This search looks for the biaxial strain in its plane that brings the film height of MoTeO6 (single layer) to 7.0 Å, within 0.1 Å, using PBE in CP2K 2026.2. We can run at 0, +1.5, +3 and +4.5 %, nothing in between.

Starting at +4.5 %: 6.5 Å.

The first run used an extreme setting and gave a value that is too low, so only settings on one side remain. Next is +3 %, which gives 6.6 Å.

The step helped but fell short. Continuing to 0 % gives 7.0 Å.

This is within the tolerance, so the search ends.